Finding the strain along [0001] under uniaxial stress at which Mg2Zn3CdO6 (R3) reaches the wanted mean nearest-neighbour distance

Using PET-OMat-S in UPET, I looked for the strain along [0001] under uniaxial stress that brings the mean nearest-neighbour distance of Mg2Zn3CdO6 (R3) to 2.0076 Å, to within 0.0005 Å. Keep in mind that we can run it at -1.2, 0, +1.2 and +2.4 %, and at no other setting.

The first run was at +2.4 %, with a result of 2.0169 Å. The value so far is too high. Since stretching a crystal usually moves its atoms apart, the next setting belongs on the side that corrects this, so I tried 0 %, which gives 2.0102 Å.

A straight line through the last two runs reaches the target at about -0.9 %. The nearest setting available is -1.2 %, which gave 2.0076 Å. That meets the target within the tolerance, so there was no need to go further. In all, the search used three runs.